Minimum direct gap of SiC (zinc blende) as a function of shear strain between [110] and [001]

The task: find the shear strain between [110] and [001] at which the minimum direct gap of SiC (zinc blende) comes to 5.78 eV, within 0.02 eV. The runs use DSH in VASP 6.6.1. Before these calculations, the crystal structures had been relaxed with another method, HSE06. For this search, the available settings are 0, +1.5, +3 and +4.5 %. Values in between cannot be calculated.

First try: 0 %. This gives 6.01 eV.

At the end of the range, the first run gave a value that is too high. That leaves settings on one side only. Next is +3 %, which gives 5.79 eV.

The result matches 5.78 eV within the tolerance. We stop here.